What we set out to find was the pressure that brought the elastic constant C33 of ZrGeO4 (I4_1/a) to 431.3 GPa within 5.0 GPa, using PBEsol calculations in VASP. Only the settings 0, 5, 10 and 15 GPa are admissible for the calculations.

The first run, at 0 GPa, gave 323.8 GPa. That first run, at the outermost setting, gave a value that was too low. Nothing lay past it, so we went the other way to 10 GPa, and the result was 397.6 GPa. Going by a straight line through the two latest results, the target sat at roughly 14.6 GPa. The closest setting on offer was 15 GPa, which came out at 430.0 GPa. That landed within the tolerance, which ended the search.

The table below lists every run described above, in the order they were made.

| pressure (GPa) | C33 (GPa) |
|---|---|
| 0 | 323.8 |
| 10 | 397.6 |
| 15 | 430.0 |